We want to find, among 8 crystals that contain scandium, one with an effective hole mass of 2.065 mₑ, give or take 0.030 mₑ. I calculate the effective hole mass with PBE in VASP for one candidate after the other. The table below lists the band gap for each candidate, taken from earlier calculations.

| candidate | structure | band gap (eV) |
|---|---|---|
| LaScO3 | P2/m | 2.81 |
| LaYSc2O6 | P-6m2 | 3.17 |
| ScTiTaO6 | P4_2nm | 2.29 |
| ScZn3InO6 | R3m | 1.28 |
| ScZrTiTaO8 | I-4 | 2.74 |
| YScAlN3 | P2_1 | 2.21 |
| Sc4Al3N7 | C2/m | 0.64 |
| Y2ScBN4 | Cm | 1.60 |

In earlier results for crystals that contain scandium, the ones with a larger band gap were mostly also the ones with a larger effective hole mass, and that guided the order of the search.

The first calculation, for Sc4Al3N7, gave 0.438 mₑ.

The value is too low, so the next choice was LaYSc2O6, whose band gap is larger at 3.17 eV. It came out at 2.056 mₑ.

That matches the target of 2.065 mₑ within the tolerance, so this is the crystal I was looking for. It took two runs to find it.